The effective electron mass is to be calculated, candidate by candidate, for 8 crystals of space group P4/nmm until one matches 0.332 mₑ within 0.009 mₑ. All runs use LDA in GPAW. All structures had been relaxed with PBEsol prior to these calculations. For each candidate, the minimum direct gap is known from earlier calculations and is listed below.

```
candidate	minimum direct gap (eV)
NaCaSb	1.284
LiBeP	1.689
Li2TiGeO5	3.799
BaCuSF	1.473
BaCuTeF	0.851
SrClF	5.604
BaCdAsF	0.839
BaCuSeF	1.330
```

Among crystals of space group P4/nmm, previous calculations indicate that those with a larger minimum direct gap tend to have a larger effective electron mass. The search uses this trend.

For SrClF, the first candidate, the effective electron mass comes out as 0.545 mₑ. Since the value lies above the target, we choose LiBeP, a crystal with a smaller minimum direct gap (1.689 eV). It returns 0.335 mₑ. After two runs, this crystal is identified as the one sought.